**Tuning the mean nearest-neighbour distance of Li2O (antifluorite) by means of the pressure**

For Li2O (antifluorite), we look for the pressure giving a mean nearest-neighbour distance of 1.9733 Å, accepting results within 0.0030 Å. The calculations use PBEsol in ABINIT. Calculations can be carried out only at 0, 2, 4 and 8 GPa, so any answer is restricted to these settings.

The first run, at 0 GPa, gives 1.9872 Å.

At this point the result is too high. It is known that pressure usually brings the atoms closer together, so the search moves to 2 GPa, obtaining 1.9724 Å.

The result is close enough to 1.9733 Å, and the search stops here after two runs.